The density of Ni4Si3Ge (Pm) as a function of biaxial strain in the (001) plane

For Ni4Si3Ge (Pm), the biaxial strain in the (001) plane is sought at which the density equals 6.660 g/cm³ within a tolerance of 0.010 g/cm³. The density is calculated with PBEsol using VASP. Calculations are available only at -2.4, -1.2, 0, +1.2 and +2.4 %.

Initially, a run is made at 0 %. It returns 6.693 g/cm³.

Stretching a crystal usually lowers its density, as is known. As the value so far is too high, the search continues with +1.2 %, which produces 6.623 g/cm³. The results for 0 % and +1.2 %, two neighbouring settings, enclose the target of 6.660 g/cm³, and no setting between them is available. Neither result is within the tolerance. The closer one is 0 %, with 6.693 g/cm³, and a straight-line estimate reaches the target at about +0.6 %.